The volume per atom of Fe5Co6NiPt2 (P4mm) as a function of strain along [110] under uniaxial stress

This section locates, by PBEsol calculations in VASP 6.6.1, the strain along [110] under uniaxial stress for which the volume per atom of Fe5Co6NiPt2 (P4mm) equals 11.449 Å³ within 0.009 Å³. Calculations are available only at -1.5, 0, +1.5 and +3 %.

Starting at +3 %, we obtain 11.619 Å³. The value so far is too high. Since stretching a crystal usually gives it more volume, the next run used +1.5 %, which gave 11.553 Å³. The linear estimate from the last two runs places the target near −0.9 %. We run at −1.5 %, the closest available setting, and obtain 11.446 Å³. With 11.446 Å³ at −1.5 %, the target is met after three runs.